Screening crystals of three elements by band gap

Using PBEsol in GPAW, we go through 11 crystals of three elements one at a time, looking for a band gap of 1.86 eV within 0.07 eV. The geometries come from an earlier relaxation with r2SCAN. The mean atomic mass is already known for every candidate, as listed below.

```
candidate	structure	mean atomic mass (u)
LuGa3Te4	I422	111.82
Hg3Te2Se	C222	155.99
Be4SeS3	P-43m	26.40
Li6VBr8	Fm-3m	48.79
Pb2TeS	R-3m	143.51
ZnCd3S4	I-42m	66.36
AlWO4	Cmmm	45.80
MgZnO2	Cm	30.42
Mn2TeSe	P4/mmm	79.11
HfNbO4	C2/m	55.90
Hf2N2O	P-1	80.20
```

We can use a trend from earlier results. For crystals of three elements, the band gap is mostly smaller where the mean atomic mass is higher.

We begin with HfNbO4, which gives 0.00 eV.

The value is too low. Going to a lower mean atomic mass, the next candidate is Be4SeS3 at 26.40 u, giving 3.69 eV.

By a linear estimate, the target should sit at a mean atomic mass near 41.03 u. So we try AlWO4, whose mean atomic mass of 45.80 u is closest, and obtain 0.00 eV.

A linear estimate from the last two results points to a mean atomic mass of roughly 36.02 u. The closest remaining candidate is MgZnO2, at 30.42 u, which gives 1.84 eV.

Close enough to 1.86 eV. This crystal is the one we were after.